Which of 12 crystals of two elements has a density of states near the Fermi level of 0.964 states/eV per atom, within 0.030 states/eV per atom? The density of states near the Fermi level is calculated with HISS+SOC in the unnamed code, one candidate at a time. Relaxation of the crystal structures preceded these calculations and was carried out with r2SCAN. For each candidate, the mean atomic mass is available in advance, as shown here.

```
candidate,mean atomic mass (u)
W2P3 (P-6m2),92.12
Ti3C2 (R-3m),33.52
NiRu5 (P-6m2),94.01
PdPt3 (Cmmm),172.91
In6Ni (P4/mmm),106.80
Zr3C2 (R-3m),59.54
Pt3Rh (Cmmm),172.04
Ni4Mo (I4/m),66.14
NiIr (R-3m),125.46
NiCu3 (P6_3/mmc),62.33
In6Pd (P4/mmm),113.62
AlCu3 (P6_3/mmc),54.41
```

Among crystals of two elements, previous calculations indicate that a higher mean atomic mass usually goes with a higher density of states near the Fermi level. This trend informs which candidate to examine next. For PdPt3, the first crystal examined, the result is 1.060 states/eV per atom. Since the value is too high, the next candidate should have a lower mean atomic mass. Pt3Rh, with 172.04 u, gives 0.968 states/eV per atom. This crystal is therefore the one sought, and the search ends here.